### Finding the biaxial strain in the (001) plane that gives Bi2Sb2Te3Se3 (Cm) a desired volume per atom

Calculations with PBE+D3(BJ) in VASP 6.6.1 are used to determine the biaxial strain in the (001) plane at which Bi2Sb2Te3Se3 (Cm) reaches a volume per atom of 29.0 Å³, allowing a deviation of 0.1 Å³. Calculations are available only at -3, -1.5, 0, +1.5 and +3 %, so the answer can be given only in terms of these settings.

The first setting tried is 0 %, which gives 29.8 Å³. It is established that stretching a crystal usually gives it more volume. As the value found up to this point is too high, the search continued at -1.5 %, where the calculation gave 29.4 Å³.

Drawing a straight line through the two most recent runs places the target at roughly -3.0 %, so the next run is made at the nearest available setting, -3 %, and gives 28.9 Å³. This falls within the tolerance around the target of 29.0 Å³, so the search closes after three runs.

For reference, the table that follows lists every run discussed so far, arranged in the sequence in which it was performed.

```
strain (%)	volume per atom (Å³)
0	29.8
-1.5	29.4
-3	28.9
```